The search covers 11 crystals that contain lanthanum and looks for a maximum zone-centre phonon frequency without LO shift of 785.26 cm⁻¹ within 10.00 cm⁻¹. Each candidate is calculated in turn with PBE in CP2K. The following mean nearest-neighbour distances come from earlier calculations on the candidates.

```
candidate	structure	mean nearest-neighbour distance (Å)
La2ScAl3O9	Cmmm	2.02
LaLuO3	P3m1	2.29
LaTi2S4I	P4/mmm	2.50
LaSc2S4I	P4/mmm	2.62
LaRu2Si2	I4/mmm	2.58
LaAs	rock salt	3.10
LaPdRuSn2	I-4m2	2.83
LaNiAg	P-62m	2.85
LaReBiSb	I4/mmm	3.03
LaIr3Ge2	P6/mmm	2.66
LaIn2Sn	P4/mmm	3.34
```

Within crystals that contain lanthanum, candidates with a larger mean nearest-neighbour distance have mostly shown a lower maximum zone-centre phonon frequency without LO shift in earlier results, which directs the selection.

The first candidate is LaAs, with a maximum zone-centre phonon frequency without LO shift of 128.32 cm⁻¹.

Next, with a smaller mean nearest-neighbour distance: La2ScAl3O9 (2.02 Å), giving 791.77 cm⁻¹.

This is the crystal being looked for. The search ends after two runs.